The question was at which pressure the lattice parameter a of TiRu (CsCl type) reaches 3.0575 Å, within 0.0020 Å. We answered it with r2SCAN calculations in VASP. Runs were only possible at 0, 3, 6 and 9 GPa.

Starting at 0 GPa, we obtained 3.0698 Å.

Because pressure usually shortens the lattice parameters and the last result was too high, the next setting followed directly: 6 GPa. Its run gave 3.0444 Å.

A straight line through the last two runs reached the target at about 2.9 GPa. The nearest available setting was 3 GPa, which gave 3.0567 Å.

It lay within the tolerance, and the search stopped there.

Below, the runs described so far are listed in the order they were carried out.

<table>
<tr><th>pressure (GPa)</th><th>a (Å)</th></tr>
<tr><td>0</td><td>3.0698</td></tr>
<tr><td>6</td><td>3.0444</td></tr>
<tr><td>3</td><td>3.0567</td></tr>
</table>